## In search of the right biaxial strain in the (001) plane: the volume per atom of Ba2HfPbO6 (P4/mmm)

Calculations with PBEsol, performed in VASP 6.6.1, are used to locate the biaxial strain in the (001) plane at which Ba2HfPbO6 (P4/mmm) has a volume per atom of 14.7 Å³, within 0.1 Å³. Within this study, a crystal can be computed at -0.75, 0, +0.75 and +1.5 % only.

An initial run is made at +0.75 %, and it gives 15.1 Å³. It is well established that stretching a crystal usually gives it more volume. As the current result was too high, the setting 0 % was the sensible next choice, and it returned 14.9 Å³. The two latest results, joined by a straight line, suggest about -0.75 %. At -0.75 %, the closest available value, the calculation gives 14.7 Å³. This meets the target within the tolerance, and three runs were needed in all.